The task is to determine the share of Lu replaced by Zr that brings the density of LuB2 (P6/mmm) to 9.2 g/cm³ within 0.2 g/cm³. All runs use PBEsol in VASP 6.6.1. The set of permitted settings is 0, 33.3, 66.7 and 100 %. Runs outside this set are not possible.

A first calculation at 66.7 % returns 7.6 g/cm³. This is below the target. One run does not show which direction to go, so a second run is made at 100 %. It gives 6.2 g/cm³. From a straight line through the two latest results, the target falls at roughly 29 %. The closest available setting is 33.3 %. It yields 8.8 g/cm³. Continuing in the same direction, the run at 0 % gives 10.0 g/cm³. The results for the adjacent settings 0 % and 33.3 % enclose 9.2 g/cm³, yet each lies outside the tolerance. The closest result belongs to 33.3 % and amounts to 8.8 g/cm³. Joining the two results by a straight line gives an estimate of about 22 % for the target.